Out of 10 crystals of two elements, we look for one with a density of 5.77 g/cm³, within 0.50 g/cm³, and compute the density one candidate at a time with SevenNet-l3i5 in SevenNet.

The mean atomic mass is known for each crystal, and we list it below:

| candidate | structure | mean atomic mass (u) |
|---|---|---|
| TaRu | CsCl type | 141.0 |
| VF2 | rutile | 29.6 |
| ZnTe | P3m1 | 96.5 |
| CuI | wurtzite | 95.2 |
| CuIr | C2/m | 127.9 |
| Na2Te | Pnma | 57.9 |
| CoNi3 | I4/mmm | 58.8 |
| Pt2Si | P6_3/mmc | 139.4 |
| ScSe | rock salt | 62.0 |
| NiF3 | R-3c | 28.9 |

Here the mean atomic mass helps us. For crystals of two elements, earlier results show that a higher mean atomic mass mostly means a higher density, so we pick candidates accordingly. Our first calculation, for ScSe, gives a density of 5.00 g/cm³. That is too low, so we pick a crystal with a higher mean atomic mass: CuI, at 95.2 u, which gives 5.67 g/cm³. This crystal meets 5.77 g/cm³, and we need to look no further.